# A crystal with a set band gap among films that contain silver

Goal: find among 15 films that contain silver one with a band gap of 1.193 eV within 0.070 eV. Candidates are calculated one after another using r2SCAN in the unnamed code. Table of mean nearest-neighbour distances, one per candidate, from earlier calculations:

```
candidate        crystal structure                     film  mean nearest-neighbour distance (Å)
Al3Cu3Ag(11-20)                R3m                    6.9 Å                                2.551
LaAgSO(100)                 P4/nmm                    8.2 Å                                2.405
TlAgSe(010)                   Pnma                    4.6 Å                                2.721
LiAgF4(001)                 P2_1/c                    8.1 Å                                1.846
AlCuAg(100)                   I4mm                   11.0 Å                                2.563
KAgSb2S4(100)                   C2                   10.2 Å                                2.531
Ag3Au2(111)                      –  12 Å, Au at the surface                                2.867
Ag2HgSiTe4(100)              I-42m                   15.7 Å                                2.614
ZrAg(001)                   P4/nmm                   13.1 Å                                2.891
BeAg2SnSe4(100)                I-4                    8.8 Å                                2.357
BeAg2SnS4(100)                 I-4                    8.4 Å                                2.213
In2Ag(101)                  I4/mcm                   13.4 Å                                2.875
AgSbS(100)                    Pnma                   12.3 Å                                2.455
Th4AgHg(101)                     –   9 Å, Hg at the surface                                3.096
Ag3AsS4(100)                Pmn2_1                    3.9 Å                                2.250
```

Earlier results for films that contain silver show a trend. Those with a larger mean nearest-neighbour distance mostly have a smaller band gap. This guides the choice of the next candidate.

The first candidate is In2Ag(101). Its band gap comes out as 0.000 eV.

The result is below the target. BeAg2SnSe4(100) has a smaller mean nearest-neighbour distance (2.357 Å) and is tried next. It gives 1.182 eV.

This is the crystal the search was for. The search ends.